**Selecting from crystals that contain selenium by minimum direct gap**

The aim is to find, among 13 crystals that contain selenium, a crystal whose minimum direct gap is 1.27 eV within 0.06 eV. Each candidate is calculated in turn with LDA in CP2K. The structures used here had earlier been relaxed with r2SCAN+D3(BJ). Already available for each candidate is its mean atomic mass, as follows.

| candidate | mean atomic mass (u) |
|---|---|
| Ti2Sn3Se5S5 (Cm) | 67 |
| ScSiSe3 (R-3) | 62 |
| Ga4Se3S (P3m1) | 68 |
| H8SeC9 (P2_1/c) | 11 |
| ZrSeS (C2/m) | 67 |
| GaSe (P6_3mc) | 74 |
| Cu2Bi2SeSO2 (P4mm) | 86 |
| MoSeS (Pnma) | 69 |
| ZrSnSe2S2 (P3m1) | 72 |
| Al4Se3S (P3m1) | 47 |
| Mo4TeSe7 (Cm) | 89 |
| In4Se3S (P3m1) | 91 |
| MoSeS (Cm) | 69 |

Earlier results for crystals that contain selenium show that those with a higher mean atomic mass mostly have a smaller minimum direct gap, and this guides the choice.

The first calculation, for Ti2Sn3Se5S5, gives 0.51 eV.

Since the value is too low, Al4Se3S follows, with its lower mean atomic mass of 47 u. The result is 1.92 eV.

By a straight line through the last two results, the target lies at a mean atomic mass of roughly 56 u. Next is ScSiSe3 (62 u), with a result of 1.26 eV.

This crystal meets the target within the tolerance, which ends the search.